# Matching a required minimum direct gap within a set of crystals of space group R-3c

The task is to pick out, from 10 crystals of space group R-3c, a crystal whose minimum direct gap is 5.01 eV within 0.10 eV. Candidates are run one after another with RPBE in SIESTA 5.4.2. Geometries: taken from a prior relaxation with PBEsol.

Candidates with their known mean atomic mass:

```
candidate	mean atomic mass (u)
ZnCO3	25.1
TaCuO3	58.5
Al2O3	20.4
YAlO3	32.8
LiNbO3	29.6
Cs6Cl4O	86.8
Ga2O3	37.5
LiAsO3	26.0
CdCO3	34.5
LaGaO3	51.3
```

Within crystals of space group R-3c, earlier results suggest that a higher mean atomic mass mostly means a smaller minimum direct gap. Candidates picked with that in mind. For Ga2O3, taken first, the calculated minimum direct gap is 3.10 eV. Since the last result is too low, tried Al2O3 (a lower mean atomic mass, 20.4 u) and got 6.18 eV. Linear estimate from the last two results: target near a mean atomic mass of 26.9 u. Closest remaining candidate is LiAsO3 (26.0 u). Result: 2.58 eV. From a linear estimate the target should lie at a mean atomic mass of about 22.2 u. The nearest candidate still untried is ZnCO3, at 25.1 u, which gives 5.05 eV. ZnCO3 meets the target with 5.05 eV, after four runs.